At which biaxial strain in the (0001) plane does the band gap of MoS2 (P6_3/mmc) reach 1.96 eV, within 0.03 eV? Calculations with PBE0 in PySCF 2.15.1 answer this. All structures were taken after a relaxation with PBE+D3(BJ). Calculations are available only at the following settings: -1, 0, +1 and +2 %.

At 0 %, the result is 2.06 eV.

Since the result is too high and one run cannot tell the direction, a second run follows at +2 %. It gives 1.86 eV.

A straight line through the last two runs reaches the target at about +1.0 %. The nearest available setting is +1 %, which gives 2.03 eV.

The search ends without a match. Settings +1 % and +2 % are neighbours, and their results enclose the target of 1.96 eV, yet both miss the tolerance. Closest is +1 % at 2.03 eV. Linear interpolation places the target near +1.4 %.

The runs described above are gathered here, with the earliest first.

| strain (%) | band gap (eV) |
|---|---|
| 0 | 2.06 |
| 2 | 1.86 |
| 1 | 2.03 |